For YAl2GaN4 (C2/m), we vary the strain along [100] under uniaxial stress and calculate the band gap with PBEsol in VASP until it meets 1.72 eV, within 0.01 eV. We can run calculations only at -1, -0.5, 0, +0.5 and +1 %.

The first run, at 0 %, gives 1.78 eV. The value lies above the target. A single run gives no direction, so we try +0.5 % next and obtain 1.75 eV.

A linear estimate from the last two runs puts the target near +1.00 %. We run at +1 %, the closest available setting, and obtain 1.72 eV. This value falls within the tolerance, and the search concludes.

The table below gives each run in turn, in the order in which it was made.

| strain (%) | band gap (eV) |
|---|---|
| 0 | 1.78 |
| 0.5 | 1.75 |
| 1 | 1.72 |